A search over crystals that contain indium for a given bulk modulus

We search 10 crystals that contain indium for one whose bulk modulus equals 81.1 GPa within 7.0 GPa. Each candidate requires a calculation with r2SCAN+rVV10, carried out in the unnamed plane-wave code.

The formation energy of each candidate is known from earlier calculations and is listed in the following table.

| candidate | formation energy (eV/atom) |
|---|---|
| Sc3InN4 (Pmmm) | -1.677 |
| YAlInN3 (P3m1) | -0.997 |
| GaInSb2 (P3m1) | -0.166 |
| Ga2In3P5 (I-4m2) | -0.391 |
| ScInGe2S5 (P3m1) | -0.923 |
| YIn2N3 (P-3m1) | -0.695 |
| Ga3InSe3S (P3m1) | -0.675 |
| In4Se3S (P3m1) | -0.674 |
| InGe2BiS5 (P3m1) | -0.445 |
| YScInN3 (P3m1) | -1.408 |

Among crystals that contain indium, a higher formation energy has mostly been found together with a lower bulk modulus in earlier results. The search makes use of this. For YIn2N3, taken first, the result is 181.3 GPa. This is too high, so a crystal with a higher formation energy is chosen next: GaInSb2, with a formation energy of -0.166 eV/atom. It gives 49.3 GPa. According to a straight line through the last two points, the target lies at a formation energy of about -0.293 eV/atom. The remaining candidate closest to this is Ga2In3P5 (-0.391 eV/atom), giving 77.2 GPa. This agrees with the target of 81.1 GPa within the tolerance, which identifies the crystal sought after three runs.